Among 11 crystals of two elements, is there one whose maximum atomic spin moment comes to 3.3 μB, within 0.1 μB? The maximum atomic spin moment of each candidate is worked out in turn, using AM05 in Quantum ESPRESSO.

Here are the candidates alongside their mean nearest-neighbour distance, as found in earlier calculations.

```
candidate    structure  mean nearest-neighbour distance (Å)
FePt3       Cu3Au type                               2.7210
NiO        zinc blende                               1.9090
CoPt         CsCl type                               2.5651
MnZn         CsCl type                               2.5362
TiCo         CsCl type                               2.5371
FePd3       Cu3Au type                               2.7070
FeCo3       Cu3Au type                               2.4627
VFe          CsCl type                               2.4530
MnPt3       Cu3Au type                               2.7311
FeW3             Fm-3m                               2.6625
FeNi3       Cu3Au type                               2.4585
```

Previous results for crystals of two elements suggest a useful rule: where the mean nearest-neighbour distance is larger, the maximum atomic spin moment is mostly larger too. The search makes use of this.

1. First up is FeCo3: its maximum atomic spin moment comes out at 2.5 μB.
2. The last result is too low. Going to a larger mean nearest-neighbour distance means FeW3, with 2.6625 Å, and its result is 2.0 μB.
3. The result for FeW3 is further from the target than before, against the rule of thumb, which means the mean nearest-neighbour distance does not tell the whole story. The search goes on regardless. To bring the value up, the next choice has a larger mean nearest-neighbour distance: MnPt3, at 2.7311 Å, giving 3.7 μB.
4. A linear estimate from the two latest results places the target at about 2.7150 Å in mean nearest-neighbour distance. FePt3, at 2.7210 Å, is the closest remaining candidate, giving 3.3 μB.

This is the crystal being sought, so the search ends here.